The question is at which biaxial strain in the (0001) plane the density of TaNb4N5 (P-6m2) reaches 9.71 g/cm³, within 0.01 g/cm³. I answered it with PBEsol calculations in VASP. Any run would have to use one of 0, +0.5, +1 and +1.5 %.

Starting at +1 %, I got 9.55 g/cm³. The current value is too low. The relevant fact here is that stretching a crystal usually lowers its density. Following it, the next setting is 0 %. That run gives 9.71 g/cm³. This is close enough to 9.71 g/cm³. The search ends after two runs.